**Finding the biaxial strain in its plane that gives MoS2 (single layer) a wanted mean nearest-neighbour distance**

At which biaxial strain in its plane does the mean nearest-neighbour distance of MoS2 (single layer) reach 2.3925 Å, within 0.0004 Å? This is answered with PBEsol calculations in GPAW 26.7.0. The calculations are limited to -1, -0.5, 0, +0.5 and +1 %, and no other settings are possible.

Run 1 is at 0 %. It gives 2.3966 Å.

So far the result is too high. From physics we know that stretching a crystal usually moves its atoms apart. Following that, the next run is at −1 %, which gives 2.3923 Å. The result falls within the tolerance. No further runs are needed.